The search covers 12 crystals of space group Cm that contain phosphorus. Sought: a formation energy of −0.34 eV/atom within 0.04 eV/atom, calculated with PBEsol in VASP 6.6.1, one candidate per run. Earlier calculations give the following mean nearest-neighbour distance for the candidates.

\begin{tabular}{lr}
\hline
candidate & mean nearest-neighbour distance (Å) \\
\hline
TaNb3P4 & 2.52 \\
AlB6P3N4 & 1.71 \\
GaIn5As3P3 & 2.52 \\
AlGa5P5N & 2.22 \\
LaP3O8 & 1.66 \\
Ga5As2P3 & 2.37 \\
Ga6PN5 & 1.98 \\
GaIn4Sb4P & 2.65 \\
Ga2In4Sb3P3 & 2.53 \\
Ga8AsP7 & 2.30 \\
AlB2SbAsP & 2.14 \\
Al2Ga2SbAsP2 & 2.41 \\
\hline
\end{tabular}

Guide for the search: in crystals of space group Cm that contain phosphorus, earlier results pair a larger mean nearest-neighbour distance mostly with a higher formation energy. First run on GaIn5As3P3: −0.21 eV/atom. Since the value is above the target, Al2Ga2SbAsP2 follows, with its smaller mean nearest-neighbour distance of 2.41 Å. It gives −0.32 eV/atom. This crystal meets the target within tolerance, found after two runs. End of search.